Finding the strain along [110] under uniaxial stress that sets the volume per atom of BaTiO3 (cubic perovskite)

Worked exercise: using PBEsol in Quantum ESPRESSO, determine the strain along [110] under uniaxial stress for which the volume per atom of BaTiO3 (cubic perovskite) equals 12.559 Å³ to within 0.005 Å³. It should be borne in mind that the computations are limited to -0.5, 0, +0.5 and +1 %.

At +1 % the calculation gives 12.664 Å³. It is known that stretching a crystal usually gives it more volume. With the present result too high, that points us towards +0.5 %, and the calculation there gives 12.629 Å³.

The straight line through the last pair of points crosses the target at about -0.50 %, so the next run is at -0.5 %, the nearest setting. It yields 12.561 Å³. That result is close enough to the target of 12.559 Å³, and the search ends after three runs.

For reference, the following table gathers every run made in this exercise, in the order performed.

```json
[
  {"strain (%)": 1, "volume per atom (Å³)": 12.664},
  {"strain (%)": 0.5, "volume per atom (Å³)": 12.629},
  {"strain (%)": -0.5, "volume per atom (Å³)": 12.561}
]
```